# Matching a target elastic constant C12 within a set of crystals of space group P-6m2 that contain tin

To find a crystal with an elastic constant C12 of 123 GPa (tolerance 2 GPa) among 11 crystals of space group P-6m2 that contain tin, we calculated candidates individually with PBEsol in the unnamed code. Earlier calculations provide the volume per atom for every candidate, as given below.

| candidate | volume per atom (Å³) |
|---|---|
| AgPd2Sn | 19.0 |
| Cu3Ag3Sn2 | 16.1 |
| AgAu2Sn | 21.1 |
| CuAuSn2 | 20.4 |
| Ni3Cu3Sn2 | 13.0 |
| Cu2AgSn | 17.3 |
| Cu3Pd3Sn2 | 14.9 |
| SrGeSn | 28.5 |
| InNi6Sn | 12.4 |
| RbSn2AsBr2 | 31.1 |
| Ti4InSnC2 | 14.6 |

Guided by earlier results for crystals of space group P-6m2 that contain tin, candidates were chosen on the basis that a larger volume per atom mostly goes with a lower elastic constant C12 among them.

With Cu2AgSn as the first candidate, the elastic constant C12 is 109 GPa.

The result falls short of the target. Moving to a smaller volume per atom, we calculated Ti4InSnC2 (14.6 Å³) and obtained 80 GPa.

This step, to Ti4InSnC2, went against the rule of thumb, indicating that the volume per atom alone does not decide. The search was continued. Being too low, the value calls for a smaller volume per atom. For InNi6Sn, with 12.4 Å³, the result is 138 GPa.

Assuming a linear relation between the last two points, the target corresponds to a volume per atom of roughly 13.0 Å³. Among the candidates left, Ni3Cu3Sn2 is closest at 13.0 Å³, and it yields 124 GPa.

This crystal is therefore the one sought, and the search ended after four runs.